Target: a minimum direct gap of 0.7 eV, within 0.1 eV. Candidates: 16 crystals of space group R3m that contain arsenic. Each is calculated in turn with LDA in CP2K 2026.2. Earlier calculations give the mean nearest-neighbour distance of each candidate:

| candidate | mean nearest-neighbour distance (Å) |
|---|---|
| SbAsTe2S | 2.82 |
| MoAsF | 2.28 |
| SbAsTeSe2 | 2.77 |
| AlBBiAs | 2.23 |
| Al3Ga4As7 | 2.43 |
| Al3GaAs3P | 2.40 |
| MoAsBr | 2.54 |
| Al3BAs4 | 2.29 |
| BAsN2 | 1.70 |
| Al2Ga3As3P2 | 2.39 |
| Al2Ga5As5P2 | 2.39 |
| B2SbAs | 2.10 |
| InAs3Se3S3 | 2.59 |
| Al4As3P | 2.40 |
| AlBSbAs | 2.21 |
| SbAsTe2Se | 2.87 |

For crystals of space group R3m that contain arsenic, earlier results indicate that the minimum direct gap is mostly smaller where the mean nearest-neighbour distance is larger. The search uses this to decide which candidate to try.

SbAsTeSe2 is calculated first. It gives 0.2 eV.

Too low. Next is a crystal with a smaller mean nearest-neighbour distance, MoAsBr at 2.54 Å. Result: 0.7 eV.

This is the one that was looked for, with the target of 0.7 eV met.